**Dependence of the mean nearest-neighbour distance of Ta (bcc) on thickness of a film with (110) faces, with a search for a set value**

At which thickness of a film with (110) faces the mean nearest-neighbour distance of Ta (bcc) reaches 2.76 Å, within 0.01 Å, is determined below by a series of PBEsol calculations in GPAW 26.7.0. The available runs are restricted to the settings 4.6, 9.3, 13.9 and 18.5 Å.

The initial run is made at 18.5 Å and gives 2.80 Å. Because the initial run was made at the extreme setting and its value was too high, the search could continue in one direction only. At 9.3 Å the value is 2.76 Å. With this result the target of 2.76 Å is met within the tolerance, and the search ends.